Which of 13 crystals of space group P4/mbm has a maximum zone-centre phonon frequency without LO shift of 195.3 cm⁻¹, within 10.0 cm⁻¹? The maximum zone-centre phonon frequency without LO shift is calculated with PBEsol in the unnamed code, one candidate at a time.

Values of the volume per atom for all candidates, known from earlier calculations, are given here.

| candidate | volume per atom (Å³) |
|---|---|
| Zr2NbSi2 | 17.33 |
| Th3Ge2 | 25.54 |
| Zr2WSi2 | 16.68 |
| Zr2TaSi2 | 17.22 |
| Th3Al2 | 26.38 |
| Hf2TaSi2 | 16.80 |
| Ti2TaSi2 | 14.94 |
| La2Ni2Sn | 21.50 |
| Th3Si2 | 24.71 |
| Th3Pb2 | 30.48 |
| GeSeS | 20.03 |
| Ti2MoGe2 | 15.24 |
| La2CdPd2 | 23.73 |

To choose among the candidates, we use what earlier results for crystals of space group P4/mbm show: a larger volume per atom mostly comes with a lower maximum zone-centre phonon frequency without LO shift.

For GeSeS, the first candidate, the calculated maximum zone-centre phonon frequency without LO shift is 465.9 cm⁻¹. Because this is too high, we try Th3Pb2, which has a larger volume per atom (30.48 Å³), and obtain 141.7 cm⁻¹. Since the result lies below the target, we turn to a crystal with a smaller volume per atom. This is Th3Ge2, at 25.54 Å³, and it gives 192.4 cm⁻¹. The search ends with Th3Ge2, whose value of 192.4 cm⁻¹ meets the target of 195.3 cm⁻¹. It took three runs.